We sought, among 16 crystals that contain gallium, a crystal with a band gap of 5.66 eV to within 0.05 eV. Candidates were calculated one after another with PBEsol using VASP. The mean nearest-neighbour distance of each candidate, known from earlier calculations, is listed in the following table.

| candidate | mean nearest-neighbour distance (Å) |
|---|---|
| YScGa2N4 (P-42m) | 2.035 |
| Ga2BP3 (Imm2) | 2.104 |
| Mn6GaInC2 (R-3m) | 2.055 |
| AlGa6InAs2P6 (P1) | 2.375 |
| Ga4W (Immm) | 2.440 |
| Al2Ga2SbAs2P (Fmm2) | 2.427 |
| Al3GaIn3P7 (R3m) | 2.414 |
| Mn2GaTlNi4 (R-3m) | 2.441 |
| Na2AlGaF8 (Amm2) | 1.919 |
| YGa2N3 (Immm) | 2.124 |
| TiGaCo2 (P4/mmm) | 2.502 |
| Nb3Ga (Cu3Au type) | 2.869 |
| Al4GaAs5 (Imm2) | 2.458 |
| Ga4SbAs3 (P3m1) | 2.477 |
| Ga3CuP2Se2 (P-4m2) | 2.362 |
| Ga2In3As2P3 (Imm2) | 2.475 |

Earlier results establish a tendency within crystals that contain gallium: those with a larger mean nearest-neighbour distance mostly have a smaller band gap. The candidates were chosen with this in mind.

The calculation for Ga2In3As2P3, taken first, gives 0.29 eV.

As the result falls short of the target, we turned to a crystal with a smaller mean nearest-neighbour distance, namely Na2AlGaF8 (1.919 Å), which yields 5.63 eV.

As this value matches the target within the tolerance, the search ends with this crystal, after two runs in total.